We look for the biaxial strain in the plane normal to [001] at which CdS (wurtzite) has a volume per atom of 24.41 Å³. A deviation of up to 0.04 Å³ is accepted. Each run is a PBEsol calculation with the unnamed code. Runs are only possible at -3, -2.4, -1.8, -1.2, -0.6 and 0 %.

The search begins at 0 %, with a result of 24.71 Å³.

The last result is too high. The relevant physics is that stretching a crystal usually gives it more volume. -1.2 % lies on the side this suggests. Its result is 24.39 Å³.

That is close enough to 24.41 Å³. We stop after two runs.

An interpolation between runs places the exact value of 24.41 Å³ at about -1.125 %.